### A crystal with a chosen band gap among crystals that contain tellurium

Candidates from a set of 12 crystals that contain tellurium are calculated one at a time with r2SCAN+D3(BJ) in GPAW, until one shows a band gap of 2.75 eV within 0.09 eV. Before these calculations, the crystal structures are relaxed with PBEsol.

The table collects the mean atomic mass of the candidates, which we know before starting.

```
candidate       structure  mean atomic mass (u)
ZnPbTe2             P-4m2                131.94
HgTe          zinc blende                164.09
GaCuTe2             I-42d                 97.12
Mg2Hg2Te3Se            Pm                113.95
AlInCu2Te4            I-4                 97.41
LiAlTe2             I-42d                 72.28
LiGaTe2             I-42d                 82.97
CuBiTe2              Pnma                131.93
ZnTe          zinc blende                 96.49
Li8Te3S             Pm-3m                 39.20
Mg2ZnHgTe3Se           Pm                 97.04
Mg3TeSe2            P-3m1                 59.74
```

In earlier results for crystals that contain tellurium, the band gap is mostly smaller where the mean atomic mass is higher. This guides which candidate we examine next.

1. For Mg3TeSe2, the first candidate, we obtain a band gap of 1.07 eV.
2. Since the result is too low, the next candidate has a lower mean atomic mass. For Li8Te3S (39.20 u), we obtain 2.83 eV.

This crystal is the one sought, and the search ends.